Finding the biaxial strain in the (001) plane at which CsSbH2O4 (P2_1) has a desired density

This study addressed the biaxial strain in the (001) plane required for a density of 3.612 g/cm³ in CsSbH2O4 (P2_1), within 0.007 g/cm³. The density was calculated with MACE-MPA-0 using MACE. Only the settings -2.25, -1.5, -0.75 and 0 % were available for the calculations.

A first calculation was performed at 0 % and yielded 3.557 g/cm³. The result was too low, so the next setting was taken on the side indicated by the relation that stretching a crystal usually lowers its density. -1.5 % was then calculated, giving 3.627 g/cm³.

Because the target lay between the results at -1.5 % and 0 %, the search continued at -0.75 %, which gave 3.591 g/cm³. Although the target of 3.612 g/cm³ lay between the results for the neighbouring settings -1.5 % and -0.75 %, neither was within the tolerance, and the search therefore found no suitable setting. The best result was 3.627 g/cm³, for -1.5 %. Interpolating linearly between the two gave an estimate of about -1.19 %.